Question: which of 8 crystals of space group Amm2 that contain tin has a density of states near the Fermi level of 0.26 states/eV per atom, within 0.01 states/eV per atom? The density of states near the Fermi level is calculated for one candidate at a time, with PW91 in FLEUR MaX-R8.1. Geometries come from an earlier relaxation with PBEsol. Candidates with their known mean atomic mass:

| candidate | mean atomic mass (u) |
|---|---|
| Mg6SnAs | 42.4 |
| Cu5AuSn2 | 94.0 |
| NiCu2Sn | 76.1 |
| AgAu2Sn | 155.1 |
| Ag5AuSn2 | 121.7 |
| Ni5AuSn2 | 91.0 |
| AuPd5Sn2 | 120.8 |
| NiCu3Ag2Sn2 | 87.8 |

Among crystals of space group Amm2 that contain tin, a higher mean atomic mass mostly goes with a lower density of states near the Fermi level, according to earlier results. The choice follows this.

For NiCu3Ag2Sn2, taken first, the density of states near the Fermi level is 0.39 states/eV per atom. To bring the value down, Ag5AuSn2 is chosen (mean atomic mass 121.7 u, higher). Result: 0.27 states/eV per atom. Ag5AuSn2 meets the target with 0.27 states/eV per atom, after two runs.